**Setting the transverse strain of Zr3HfC4 (Pm-3m) by variation of strain along [111] under uniaxial stress**

The strain along [111] under uniaxial stress giving a transverse strain of 0.26 % ± 0.06 % for Zr3HfC4 (Pm-3m) is sought. Runs are made with SevenNet-0 in SevenNet. The available settings are limited to -2, -1, +1 and +2 %.

Starting at +1 %, a value of −0.28 % is found. Because a crystal that is stretched in one direction usually shrinks across it, and the value obtained so far is too low, the search was moved to −1 %. This run gave 0.29 %. The result lies within the tolerance of the target, so the search was ended after two runs. For exactly 0.26 %, interpolation between runs gives about −0.89 %.